# Ca2FeClO3 (P4/nmm): finding the biaxial strain in the (001) plane that gives the wanted maximum atomic spin moment

The question here is which biaxial strain in the (001) plane brings the maximum atomic spin moment of Ca2FeClO3 (P4/nmm) to 3.904 μB, within 0.006 μB. I ran r2SCAN in VASP 6.6.1 to find it. The available runs cover -2, -1, 0, +1 and +2 % and nothing in between.

My first calculation is at 0 %. It gives 3.944 μB.

Since the result is too high and one point gives no direction, I add a run at -2 %. It gives 3.885 μB.

The linear estimate from the last two points is -1.4 %. I take -1 % as the nearest available setting. It gives 3.906 μB.

This lies close enough to the target of 3.904 μB, and I stopped after three runs.

I list the runs below in the same order as I carried them out.

```
strain (%)  max. spin moment of an atom (μB)
0                                      3.944
-2                                     3.885
-1                                     3.906
```